The question for Ga2B2AsN3 (Pmm2) is which pressure puts its volume per atom at 13.233 Å³, allowing 0.060 Å³ either way. We find out with r2SCAN+rVV10 calculations in the unnamed code. Only the settings 0, 1, 2, 3 and 4 GPa were available for the calculations.

We start at 1 GPa, which gives 13.719 Å³. The value so far is too high. Since pressure lowers the volume per atom, the next setting should lie on the side that corrects this, so we try 3 GPa, which gives 13.062 Å³. Since the results at 1 GPa and 3 GPa bracket the target, the next run is at 2 GPa, in between. The result is 13.363 Å³. The settings 2 GPa and 3 GPa are neighbours, and the target of 13.233 Å³ lies between their results, yet neither result falls within the tolerance. The closer of the two is 2 GPa, with 13.363 Å³. A straight line between the two results reaches 13.233 Å³ at about 2.4 GPa.